This search concerns 10 crystals of three elements, of which one with a mean nearest-neighbour distance within 0.0200 Å of 2.8460 Å is to be found. Each candidate is evaluated separately in the unnamed code with PBEsol+SOC. The table below lists the candidates together with their mean atomic mass, which is available beforehand.

| candidate | structure | mean atomic mass (u) |
|---|---|---|
| GaAuS2 | I-42d | 83 |
| CuSbS2 | R-3m | 62 |
| LaClO | P4/nmm | 63 |
| Ti3CN2 | P-3m1 | 31 |
| GePb3C2 | P3m1 | 120 |
| CuSbSe2 | R-3m | 86 |
| AlAuTe2 | I-42d | 120 |
| HfSiO4 | I4_1/amd | 45 |
| MgHfSe3 | R-3 | 88 |
| CuSbTe2 | R-3m | 110 |

In earlier results for crystals of three elements, the mean atomic mass and the mean nearest-neighbour distance mostly rise together: a higher mean atomic mass goes with a larger mean nearest-neighbour distance. This trend is used in selecting the next candidate. A first calculation for Ti3CN2 gave a mean nearest-neighbour distance of 2.1085 Å. As the last result is too low, MgHfSe3, with a higher mean atomic mass (88 u), was calculated next and gave 2.6381 Å. Joining the last two results by a straight line, the target corresponds to a mean atomic mass of approximately 110 u. The calculation for CuSbTe2, the nearest remaining candidate at 110 u, gave 2.8399 Å. The value falls within the tolerance, so the search was stopped at this crystal.